The lattice parameter b of Ga4GeO8 (C2/m) depends on the pressure, and the task is to find the setting at which it equals 2.9678 Å within 0.0020 Å. All calculations use PET-MAD-S 1.6 in UPET 0.3.1. It should be kept in mind that the runs are restricted to the settings 0, 3, 6 and 12 GPa.

The first calculation, at 0 GPa, gives 3.0035 Å.
Pressure usually shortens the lattice parameters, as is known from physics. With the current value too high, this fixes the side on which the next setting lies, and 3 GPa was therefore run. Its result was 2.9949 Å.
The last two runs define a straight line that crosses the target at about 12.5 GPa. Of the available settings, 12 GPa is closest, and it yields 2.9689 Å.
This is close enough to the target to end the search, which took three runs in total.